A search for a given formation energy among crystals that contain zirconium

Task: among 13 crystals that contain zirconium, find one with a formation energy of -0.744 eV/atom, within 0.100 eV/atom. Each candidate is calculated separately with PBEsol in Quantum ESPRESSO. The mean atomic mass of each candidate is already known and is listed below:

```
candidate	mean atomic mass (u)
ZrHf2GeO8 (C2/m)	54
CaZrNi2Sb2 (R3m)	82
ZrPdSi2 (Pmn2_1)	63
Zr2NbCN2 (Imm2)	53
ZrInAu (half-Heusler)	134
ZrRu (CsCl type)	96
ZrHfC2 (R-3m)	73
Cs2ZrI3Cl3 (R3m)	94
ZrWN2O2 (Pc)	56
Ba2ZrNb3Pb2O12 (I4mm)	63
ZrVO4 (P-4m2)	34
ZrHfSiGeO8 (P2)	42
ZrGa3Ir4 (Im-3m)	134
```

To pick the next candidate, we use a trend seen in earlier results for crystals that contain zirconium: a higher mean atomic mass mostly comes with a higher formation energy.

The search begins with Zr2NbCN2, whose formation energy is -1.455 eV/atom.

With the value below the target, ZrHfC2 is chosen for its higher mean atomic mass of 73 u. It yields -0.981 eV/atom.

From a linear estimate based on the last two results, the target lies near a mean atomic mass of 83 u. We take CaZrNi2Sb2 (82 u) and get -0.763 eV/atom.

This crystal matches the target of -0.744 eV/atom within the tolerance, so it is the one we were looking for.